Screening crystals that contain zirconium for a target density of states near the Fermi level

To find a crystal among 13 crystals that contain zirconium whose density of states near the Fermi level equals 0.263 states/eV per atom within 0.020 states/eV per atom, we calculated the density of states near the Fermi level candidate by candidate using PBEsol in Elk.

The mean atomic mass of each candidate is already known and is listed in the following table.

```
candidate	structure	mean atomic mass (u)
ZrTaC2	R-3m	74
ZrHfCN	P4/mmm	74
ZrIn3	Cu3Au type	109
ZrNbN	P3m1	66
ZrHf	R-3m	135
ZrHfW4	F-43m	168
ZrWN	P3m1	96
ZrHf3N4	Pm-3m	85
ZrGaCo2	Heusler	70
ZrN	rock salt	53
ZrSiC2	P4/mmm	36
ZrHg3	Cu3Au type	173
Zr2CN	P4/mmm	52
```

The choice of candidates was guided by earlier results for crystals that contain zirconium, in which a higher mean atomic mass mostly goes together with a higher density of states near the Fermi level.

We began with ZrGaCo2, for which the calculation yields 0.481 states/eV per atom.

As the value lies above the target, the search continued with ZrSiC2, which has a lower mean atomic mass of 36 u and gives 0.205 states/eV per atom.

Going by a linear estimate through the last two results, the target lies at a mean atomic mass near 43 u. Among the remaining crystals, Zr2CN is closest with 52 u, and it gives 0.249 states/eV per atom.

The crystal thus meets the target of 0.263 states/eV per atom within the tolerance and is the one the search was aimed at.